Task: among 14 films that contain tungsten, find one with a surface energy of 0.57 J/m² ± 0.10 J/m². Candidates are calculated one by one with r2SCAN in the unnamed code.

From earlier calculations, the mean nearest-neighbour distance is available for every candidate. These values are tabulated below.

```
candidate,crystal structure,film,mean nearest-neighbour distance (Å)
W2MoSi6(001),C2/m,17.9 Å,2.551
HfWN2(11-20),P-6m2,5.8 Å,2.088
Ta3WMo2(010),Amm2,8.0 Å,2.594
TaW6(010),Fmmm,4.5 Å,2.605
TiWO5(100),Pmn2_1,7.6 Å,1.769
Ta4W(100),I4/m,3.6 Å,2.655
NiW(110),P4/mmm,7.5 Å,2.524
VWN2(100),Imm2,8.4 Å,2.050
W5Mo2(100),Fmmm,4.7 Å,2.545
TaW(100),Cmmm,8.0 Å,2.673
TiW2(010),Cmmm,6.7 Å,2.692
W2SiC(11-20),P-6m2,8.9 Å,2.211
VW3(010),Cmmm,8.9 Å,2.644
Nb2VWO8(010),Cmm2,3.4 Å,1.938
```

Earlier results for films that contain tungsten show that those with a larger mean nearest-neighbour distance mostly have a higher surface energy. This trend, which holds for films that contain tungsten, was used to guide the choice.

1. For HfWN2(11-20), taken first, the surface energy is found to be 2.68 J/m².
2. Since the result is too high, TiWO5(100) follows, its mean nearest-neighbour distance being smaller at 1.769 Å. It gives 0.57 J/m².

The crystal sought is therefore this one. No further candidates were examined.